Task: determine the strain along [001] under uniaxial stress for which the mean nearest-neighbour distance of Fe2Ni9Pt (Cmmm) equals 2.4517 Å to within 0.0010 Å, using PBEsol calculations in VASP 6.6.1. Restrict the search to -1.5, 0, +1.5 and +3 %, since these are the only settings at which runs can be carried out.

We start at 0 % and obtain 2.4475 Å. Too low, but the direction cannot be judged from one point. A second run at +1.5 % gives 2.4363 Å.

Wrong direction. The next run is on the other side, at −1.5 %, and gives 2.4512 Å. The result agrees with the target of 2.4517 Å within the tolerance, so no further runs are needed.